Question: at which pressure does the mean nearest-neighbour distance of La2ScAlO6 (P4/mmm) reach 2.074 Å, within 0.001 Å? I answer it with SevenNet-0 calculations in SevenNet. I can only run the calculations at 0, 1.5, 3 and 4.5 GPa.

At 0 GPa the first run gives 2.085 Å.

Pressure usually brings the atoms closer together. With the current value too high, that points me to 1.5 GPa, and the run there gives 2.080 Å.

Drawing a straight line through the last two results, I expect the target near 3.3 GPa. I run the closest setting, 3 GPa, and get 2.074 Å.

Close enough to 2.074 Å. I stop the search after three runs.

The table below gives every run in the order it was made.

```
pressure (GPa)	mean nearest-neighbour distance (Å)
0	2.085
1.5	2.080
3	2.074
```